Calculations with PBEsol in GPAW were used to find the thickness of a film with (100) faces at which the mean nearest-neighbour distance of BaCdAsF (P4/nmm) came to 2.6321 Å, to within 0.0020 Å. Runs were available for 6.6, 8.8, 10.9 and 13.1 Å, and only for these.

The run at 6.6 Å came first and yielded 2.5927 Å. With the first run at the end of the range and its value too low, only one direction was left to search. The run at 8.8 Å followed and returned 2.6016 Å.

A further step in the same direction, to 10.9 Å, gave 2.6238 Å. The step had been in the right direction but too short. The next run, at 13.1 Å, went further and gave 2.6332 Å. Since this met the target within the tolerance, the search was complete after four runs.